The question here is which of 11 crystals that contain tantalum reaches a density of states near the Fermi level of 0.55 states/eV per atom, within 0.02 states/eV per atom. Candidates are calculated one after the other with r2SCAN+SOC, using the unnamed code. Each candidate's mean atomic mass was available from the start and is listed below.

| candidate | structure | mean atomic mass (u) |
|---|---|---|
| TaGe2 | P6_222 | 108.74 |
| TaNbCN | R3m | 74.97 |
| ZrTaVN3 | P-6 | 60.86 |
| Ta2P3 | P-6m2 | 90.96 |
| Ta2NbVN4 | Pmm2 | 70.22 |
| TiTa3C4 | Pmmm | 79.85 |
| Ta2Nb2CN3 | P3m1 | 75.22 |
| SrTaO3 | cubic perovskite | 63.31 |
| Ti2TaW5 | I4/mmm | 149.49 |
| Ta3Mo2 | R-3m | 146.95 |
| TiTaAlC | P6_3mc | 66.95 |

Within crystals that contain tantalum, previous results show a link between the two properties: a higher mean atomic mass mostly means a higher density of states near the Fermi level. The next candidate is chosen with this in mind.

The search starts with SrTaO3, whose density of states near the Fermi level turns out to be 0.23 states/eV per atom. That is below the target. The next candidate therefore has a higher mean atomic mass: Ta2P3, at 90.96 u, which gives 0.60 states/eV per atom. By a linear estimate from the last two results, the target corresponds to a mean atomic mass near 87.22 u. The closest remaining candidate is TiTa3C4 (79.85 u), which yields 0.32 states/eV per atom. The closest result in this search was 0.60 states/eV per atom, for Ta2P3. According to the results and the rule used to choose candidates, the wanted crystal would need a mean atomic mass between 79.85 u and 90.96 u. Among the candidates not yet tried, none lies in that range, so the search closes without a match.